Tuning the lattice parameter a of SiO2 (rutile) by share of Si replaced by Ti

SiO2 (rutile): which share of Si replaced by Ti gives a lattice parameter a of 4.4304 Å, to within 0.0200 Å? Calculations with PBE in GPAW should answer this. Calculations are limited to the settings 0, 25, 50, 75 and 100 %.

Run 1, at 25 %, gives 4.3533 Å. The value is too low, but a single run gives no direction. Tried 75 % next and got 4.5421 Å.

A straight line through the last two runs reaches the target at about 45 %. Nearest available setting is 50 %, which gives 4.4259 Å. This is close enough to 4.4304 Å, so the search ends here, after three runs.